The aim was to find which of 12 crystals of space group P3m1 had a band gap of 1.35 eV, within 0.07 eV. The band gap was calculated with PBE in PySCF 2.15.1 for one candidate at a time. The calculations used structures that had previously been relaxed with LDA.

For all candidates, the mean atomic mass was available beforehand. The values are listed below.

| candidate | mean atomic mass (u) |
|---|---|
| GaInSb2 | 107.0 |
| Sc2InN3 | 41.1 |
| Zn4SeS3 | 54.6 |
| Al3AsP2 | 36.3 |
| GaInP2 | 61.6 |
| AlIn2Sb3 | 103.7 |
| GaAlSb2 | 85.1 |
| SiGe2Sn | 73.0 |
| GaInN2 | 53.1 |
| SiGe7Sn4 | 84.3 |
| Al2AsP | 40.0 |
| Si2Ge2SnC | 55.4 |

For crystals of space group P3m1, previous results indicated that the mean atomic mass and the band gap mostly moved in opposite directions, those with a higher mean atomic mass having a smaller band gap. This informed the selection. SiGe2Sn was calculated first, and its band gap was found to be 0.00 eV. Being too low, the result led to the choice of Al3AsP2, a crystal with a lower mean atomic mass of 36.3 u, which yielded 1.36 eV. The target was met by Al3AsP2, with a value of 1.36 eV, after two runs.